The task is to determine the share of Ca replaced by Zn at which the lattice parameter c of CaTe (NiAs type) reaches 6.8503 Å, within 0.0500 Å. This is addressed by calculations with r2SCAN+SOC in the unnamed plane-wave code. Calculations are available only at the following settings: 0, 33.3, 50, 83.3 and 100 %.

The first run, at 100 %, gives 6.6442 Å.

The first run, at the extreme setting, fell short of the target. The search is thus confined to one side, and the next run, at 83.3 %, gives 6.8227 Å.

This is within the tolerance of the target, and the search ends.